A search of crystals that contain oxygen for a chosen effective hole mass

Which of 10 crystals that contain oxygen comes to an effective hole mass of 1.388 mₑ, give or take 0.090 mₑ? To find out, PBE+D3 calculations in SIESTA are run for one candidate at a time. Structural relaxation was done separately, with PBE, prior to the calculations reported here. For each candidate the band gap is already known from earlier calculations, and these values are collected in the following table.

```
candidate      structure  band gap (eV)
Sn2Bi2O7           Fd-3m          2.728
Si3SnO8             Imm2          2.861
Ba6Na2BiSbO12        R-3          1.845
Mg4CdO5             Immm          2.214
Li8SiGeO8           Amm2          4.445
Mg3Zn3Cd2O8         P3m1          0.716
LuAl3O6               R3          4.875
MgZn2CdO4            R3m          0.557
Na2Pb6BiSbO12        R-3          1.042
MgZn5O6               Cm          1.254
```

For crystals that contain oxygen, earlier calculations indicate that where the band gap is larger, the effective hole mass is mostly larger as well. This trend steers the search.

First to be calculated is LuAl3O6, which comes out at 2.304 mₑ. Since the result lies above the target, the next candidate should have a smaller band gap. The crystal Si3SnO8, with 2.861 eV, gives 1.426 mₑ. The result lies within the allowed deviation from the target, and this crystal ends the search.